How we picked a crystal by its effective hole mass from crystals of space group Cc

The search ran over 10 crystals of space group Cc, looking for an effective hole mass of 1.9 mₑ within 0.1 mₑ. Candidates were calculated one after another with PBEsol in GPAW 26.7.0.

Earlier calculations had already given us the band gap of all the candidates. They are listed here.

| candidate | band gap (eV) |
|---|---|
| Zn3CdHgTe5 | 0.64 |
| TaCu3As2I2 | 0.43 |
| Na4PbO3 | 2.10 |
| Si2PbN4 | 0.93 |
| In2Ag2GeS6 | 0.74 |
| AlAuSeS | 1.12 |
| AlCuSeS | 1.30 |
| Al2Se3 | 1.82 |
| Zn4SiS6 | 1.58 |
| AlAgSeS | 1.40 |

Earlier results for crystals of space group Cc showed that those with a larger band gap mostly had a larger effective hole mass. We used that to guide the choice.

We started with Na4PbO3, which gave 3.2 mₑ.

To bring the value down, the next pick had a smaller band gap. It was Zn3CdHgTe5, whose band gap was 0.64 eV, and the result was 0.1 mₑ.

It was too low, so we went for a crystal with a larger band gap. That was Al2Se3, at 1.82 eV, and it came out at 1.0 mₑ.

So this is where the search ended. From the results so far and the rule we followed, the crystal we wanted should have had a band gap between 1.82 eV and 2.10 eV, but none of the untried candidates fell in that range. The closest we got was Al2Se3, at 1.0 mₑ, and that was after three runs.